This search looks among 11 crystals of three elements for one whose density is 3.2 g/cm³ within 0.3 g/cm³, calculating candidates one by one with r2SCAN in the unnamed code.

The mean atomic mass is already known for every candidate and is listed in the table below.

| candidate | mean atomic mass (u) |
|---|---|
| CoPtF6 (R-3) | 46.0 |
| Hf2InC (P6_3/mmc) | 121.0 |
| NbAlC2 (P-6m2) | 36.0 |
| Pb2SeS (P4/mmm) | 131.4 |
| CaMgO4 (P2_1/c) | 21.4 |
| CaHgI3 (R3c) | 124.3 |
| TaCuIr2 (P4/mmm) | 157.2 |
| MnNiF6 (R-3) | 28.5 |
| MoGeO2 (R-3m) | 50.1 |
| GaIn2Bi3 (I-4m2) | 154.4 |
| Re3MoO12 (P4/mmm) | 52.9 |

Among crystals of three elements, a higher mean atomic mass has mostly gone with a higher density in earlier results, which helped direct the search.

For the first candidate, CoPtF6, the calculation gives 6.2 g/cm³.

The value exceeds the target, so the next candidate has a lower mean atomic mass. This is CaMgO4, with 21.4 u, and it gives 3.2 g/cm³.

Since this result lies within the tolerance, the crystal is the one sought, and no further candidates were needed.